Selection from crystals that contain tellurium by effective hole mass

To find which of 12 crystals that contain tellurium reaches an effective hole mass of 0.445 mₑ within 0.010 mₑ, the effective hole mass is calculated for one candidate after another with PBEsol in Quantum ESPRESSO. The band gap of each candidate is known from previous calculations:

```
candidate       structure  band gap (eV)
AlInHgTe2S2            C2          0.714
Zn5TeSeS3            C222          1.286
Zn3BeTe4              R3m          1.610
MgZn2Cd2Te5          Imm2          1.058
Ga4TeSeS2              Pm          1.146
GePbTeSe              R3m          0.381
Li2Te        antifluorite          2.308
Zn4TeSeS2              Cm          0.865
Mg3HgTe3Se            R3m          0.756
MnZnTe2                Cm          0.825
MgZn5Te6             Pmm2          1.362
ZnCd3Te4             P3m1          0.640
```

Among crystals that contain tellurium, a larger band gap mostly goes with a larger effective hole mass, according to earlier results. The search uses this. Run 1 is MnZnTe2. Its effective hole mass is 0.381 mₑ. Since the value is below the target, a candidate with a larger band gap follows: MgZn2Cd2Te5, at 1.058 eV. Result: 0.207 mₑ. Against expectation, MgZn2Cd2Te5 moved the result away from the target. The band gap is a rough guide only. Since the value is below the target, a candidate with a larger band gap follows: Li2Te, at 2.308 eV. Result: 0.448 mₑ. It matches the target of 0.445 mₑ. Search complete after three runs.